Calculations with LDA in VASP locate the strain along [0001] under uniaxial stress at which the reflectance at 589 nm of Mg4ZnHgAs4 (P3m1) comes to 44.77 %, accepting a deviation of 0.04 %. We compute this quantity only at -4.5, -3, -1.5 and 0 %.

At 0 %, the calculation yields 45.06 %. Because the first run sits at an extreme setting and its value exceeds the target, every remaining candidate lies on one side. The next run uses -1.5 % and yields 44.76 %. The result meets the tolerance, and no further runs are needed.